The band gap across crystals of three elements: a search for one value

We search 11 crystals of three elements for a band gap of 1.517 eV, within 0.100 eV, calculating one candidate at a time with r2SCAN+D3(BJ) in GPAW 26.7.0. All structures here are relaxed beforehand with r2SCAN. For each candidate, the table gives the known mean atomic mass.

```
candidate        mean atomic mass (u)
BAsO4 (I-4)                        25
Ga3AsP2 (P3m1)                     58
GeSnO4 (P2_1/c)                    43
ZnCuTe2 (P3m1)                     96
CdHg4Se5 (Imm2)                   131
Ga5InAs6 (P3m1)                    76
B3AsP2 (Cm)                        28
K2AgAs (Cmcm)                      65
Mg3ZnO4 (P-43m)                    25
Zn3HgTe4 (P3m1)                   113
Al2SeS2 (Imm2)                     39
```

For crystals of three elements, earlier results link a higher mean atomic mass to a smaller band gap in most cases. We let this steer the search.

The first candidate is GeSnO4. It gives 1.826 eV. Since the value lies above the target, we move to a higher mean atomic mass and take Ga3AsP2, at 58 u. It yields 1.671 eV. We fit a straight line to the last two results and read off a mean atomic mass of about 73 u. Next is Ga5InAs6, whose mean atomic mass of 76 u is closest. It gives 0.485 eV. A straight line through the last two results puts the target at a mean atomic mass of about 60 u. Of the candidates left, K2AgAs comes nearest (65 u), and it gives 1.476 eV. We find our crystal in K2AgAs, with 1.476 eV, after four runs.